To find the strain along [001] under uniaxial stress at which Al2In4SbP5 (Pm) has a mean nearest-neighbour distance of 2.4452 Å (within 0.0020 Å), calculations were run with PBEsol using VASP. The settings covered by the runs are -4.5, -3, -1.5 and 0 %. No other settings can be checked with this data.

A first run is made at 0 %. It gives 2.4679 Å.

At this point the value is too high. The search continues on the side given by the fact that stretching a crystal usually moves its atoms apart, which leads to -3 % and a result of 2.4495 Å.

Moving further in the same direction, the run at -4.5 % gives 2.4410 Å.

The search ends without a match. Of the available settings, -4.5 % and -3 % are neighbours, and their results fall on either side of 2.4452 Å. Neither lies within the tolerance. The nearer one is -4.5 %, at 2.4410 Å. Interpolating linearly between them gives about -3.8 % for the target.